Aim: among 9 crystals that contain chlorine, find one with a density of 3.726 g/cm³, within 0.100 g/cm³. Candidates are calculated one by one with r2SCAN+rVV10 in the unnamed code. The mean atomic mass of each candidate is already known:

```
candidate	mean atomic mass (u)
PbHCl2 (P2_1/c)	69.78
Sc2Bi2AsCl (P3m1)	103.04
Ca5Br8Cl2 (P4/n)	60.70
KMnCuCl6 (P312)	41.14
InCuCl2F2 (P4mm)	47.88
K2CuCl4 (P4/mmm)	40.51
HfCl4 (P2/c)	64.06
CaCl2 (CdI2 type)	36.99
NiIClO8 (R3)	31.73
```

The choice is guided by earlier results for crystals that contain chlorine: a higher mean atomic mass has mostly come with a higher density. Starting with CaCl2, the calculated density is 2.228 g/cm³. The result is too low. Next comes Ca5Br8Cl2, whose mean atomic mass is higher (60.70 u). It gives 3.735 g/cm³. This crystal fits the target, so the search stops here.